The aim here is to find the biaxial strain in the (0001) plane for which Sr2TaBiO6 (R-3) has a mean nearest-neighbour distance of 2.1553 Å, within 0.0020 Å, using optB88-vdW calculations in CP2K. Runs are limited to 0, +1, +2 and +3 %, and no intermediate settings are available.

The initial calculation at 0 % yields 2.1322 Å. Physically, stretching a crystal usually moves its atoms apart. As the value so far is too low, the next run was made with +1 %, which yields 2.1430 Å.

The last two results define a straight line that meets the target at about +2.1 %. At +2 %, the nearest setting available, the value is 2.1543 Å. The target value is thus reached within the tolerance, and the search ends at this point.